The task: find among 14 crystals of three elements one whose minimum direct gap is 1.09 eV, within 0.10 eV. I worked through the candidates one at a time with PBE+rVV10L in VASP. The atomic positions and cells had been relaxed with PBEsol before I ran these calculations. The mean atomic mass is already known for all candidates, as listed here:

| candidate | mean atomic mass (u) |
|---|---|
| TaAlO4 (Pnc2) | 45 |
| CsAgO (I4/mmm) | 86 |
| Ca2SnO4 (Pbam) | 38 |
| ScNbO4 (Pmn2_1) | 34 |
| Li3PO4 (I4/mmm) | 14 |
| Sc4InN5 (R-3m) | 36 |
| BaLiBi (P-6m2) | 118 |
| LiNbO3 (R-3c) | 30 |
| NbAlO4 (Pmn2_1) | 31 |
| Sb4N3F3 (C2/m) | 59 |
| Hf3GeO8 (P-4m2) | 61 |
| Si2CO6 (C2) | 18 |
| Li3TaO4 (I4/mmm) | 33 |
| ZrTiO4 (Pmn2_1) | 34 |

To pick the next candidate, I leaned on a pattern seen in earlier results for crystals of three elements: where the mean atomic mass is higher, the minimum direct gap is mostly smaller.

1. The first candidate is BaLiBi, and its minimum direct gap comes out as 0.30 eV.
2. Since the value is too low, I chose Hf3GeO8, with a mean atomic mass of 61 u, which is lower. The result is 1.16 eV.

That meets the target of 1.09 eV, so this crystal is the one.